### Screening crystals that contain lanthanum by formation energy

To find a crystal with a formation energy of -1.4346 eV/atom, within 0.1000 eV/atom, among 14 crystals that contain lanthanum, we calculate the formation energy of the candidates one by one, with PBEsol in VASP. The following table lists the mean nearest-neighbour distance for each candidate, taken from earlier calculations.

```
candidate   structure  mean nearest-neighbour distance (Å)
LaIn2PO6        P-3m1                                 2.15
La3PbS4         Pm-3m                                 2.92
SrLaSn8          Amm2                                 3.16
LaCN2F           Cmcm                                 1.76
La2MgBiO6         R-3                                 2.15
RbLaSn2O6      P4/mmm                                 2.19
LaTaTe2O2        R-3m                                 2.58
LaPS4             I-4                                 2.21
La2ScAlO6       Fm-3m                                 2.06
LaYO3          P2_1/m                                 2.27
La2GaRuO6      P4/mmm                                 2.10
LaSn2BiO6         R-3                                 2.18
La2As          I4/mmm                                 3.13
LaScAlInO6        I-4                                 2.00
```

Among crystals that contain lanthanum, a larger mean nearest-neighbour distance has mostly gone with a higher formation energy in earlier results. We use this to decide which candidate to try.

For LaCN2F, the first candidate, the formation energy is -1.7602 eV/atom. Since the value is too low, we pick a candidate with a larger mean nearest-neighbour distance. That is LaScAlInO6, at 2.00 Å, which yields -2.9020 eV/atom. With LaScAlInO6, the value went the wrong way despite the rule of thumb. Evidently the mean nearest-neighbour distance is not the only factor, and the search goes on. We are below the target, so we move to a larger mean nearest-neighbour distance and take LaTaTe2O2 (2.58 Å). The result is -1.4477 eV/atom. The search is complete after three runs, since this crystal meets the requirement.